Finding a target Young's modulus among crystals of space group Pa-3

This search looked among 12 crystals of space group Pa-3 for one with a Young's modulus of 251 GPa, within 10 GPa. Candidates were calculated one after another using PET-OMat-S in UPET 0.3.1. The mean nearest-neighbour distance of each candidate was known from earlier calculations and is listed below.

| candidate | mean nearest-neighbour distance (Å) |
|---|---|
| PtP2 | 2.26 |
| PdTe2 | 2.77 |
| PdSe2 | 2.49 |
| NiAs2 | 2.40 |
| MoTe2 | 2.77 |
| RuSe2 | 2.49 |
| AlAs | 2.44 |
| GeO2 | 1.95 |
| PtTe2 | 2.75 |
| NiP2 | 2.22 |
| RuS2 | 2.26 |
| AlSb | 2.67 |

In earlier results for crystals of space group Pa-3, those with a larger mean nearest-neighbour distance mostly had a lower Young's modulus, and this trend guided the search.

The search began with PdSe2, whose Young's modulus came out as 35 GPa. Being too low, this pointed to a crystal with a smaller mean nearest-neighbour distance. The choice was GeO2, with 1.95 Å, and it gave 348 GPa. Being too high, this pointed to a crystal with a larger mean nearest-neighbour distance. The choice was NiP2, with 2.22 Å, and it gave 219 GPa. No crystal was found. Over three runs, the computed values, together with the search rule, narrowed the expected mean nearest-neighbour distance to the range from 1.95 Å to 2.22 Å. No untried candidate lay in this range. The closest computed value was 219 GPa, for NiP2.